Which of 8 crystals of space group I-4m2 has a bulk modulus of 51.48 GPa, within 1.00 GPa? To answer this, the bulk modulus was calculated one candidate at a time using HSE06 in the unnamed plane-wave code.

For each of the candidates, the formation energy had already been calculated previously, and the values are listed below.

| candidate | formation energy (eV/atom) |
|---|---|
| BaMgSi3 | -0.1370 |
| SrCuPdGe2 | -0.5741 |
| SrCuAuGe2 | -0.4302 |
| SrZnCuGe2 | -0.4052 |
| BaMgGa3 | -0.4295 |
| BaMgAl3 | -0.2360 |
| Ga2CuPS2 | -0.6455 |
| SrCuAgGe2 | -0.3306 |

Previous results for crystals of space group I-4m2 reveal a tendency for a higher formation energy to accompany a lower bulk modulus, and the candidates were chosen with this in mind. The first calculation was done for Ga2CuPS2, and the result is 81.32 GPa. As this is too high, a crystal with a higher formation energy was needed, so SrCuAgGe2 (formation energy of -0.3306 eV/atom) came next and gave 69.30 GPa. The value is above the target, so the search moves to a candidate with a higher formation energy. This is BaMgSi3, whose formation energy is -0.1370 eV/atom, and it gives 51.71 GPa. This meets the target of 51.48 GPa within the tolerance, so the search ends with this crystal after three runs.